### Screening of crystals of four elements for a target band gap

Target: a band gap of 0.93 eV, within 0.03 eV, among 8 crystals of four elements. Each candidate is calculated in turn with r2SCAN+D4 in VASP. Prior to these calculations, all structures had been relaxed with LDA. Known in advance for all candidates is the mean atomic mass, given in the following table.

```
candidate	structure	mean atomic mass (u)
In2Ag2Se3S	C2	89.29
GaInAg2Te4	I-4	113.84
Ag2SiTeO6	R3	46.74
Zn3Hg2Te4Se	Imm2	118.67
Al2GaInO6	Cm	33.45
GaInAg2Te4	Ama2	113.84
LuZn3As2P	P-6m2	78.85
AlIn3As3P	R3m	78.40
```

Earlier results for crystals of four elements show that those with a higher mean atomic mass mostly have a smaller band gap. This was used to guide the choice. A first calculation, for Ag2SiTeO6, gives 0.98 eV. Above target, so the next candidate has a higher mean atomic mass: AlIn3As3P at 78.40 u, giving 0.94 eV. This crystal is the one sought, and the search ends.